# Data for Mo5Si3 (P6_3/mcm): density against strain along [0001] under uniaxial stress

At which strain along [0001] under uniaxial stress does the density of Mo5Si3 (P6_3/mcm) reach 8.16 g/cm³, within 0.01 g/cm³? This is determined by calculations with MACE-MPA-0 in MACE. No settings other than -3, -2, -1 and 0 % were considered in the calculations.

The value obtained in the first run, at 0 %, is 8.09 g/cm³.
The next run used −2 %, which gave 8.16 g/cm³. This setting was chosen on the side indicated by physics, since stretching a crystal usually lowers its density and the preceding value was too low.
The deviation from the target is within the tolerance. The search was therefore closed.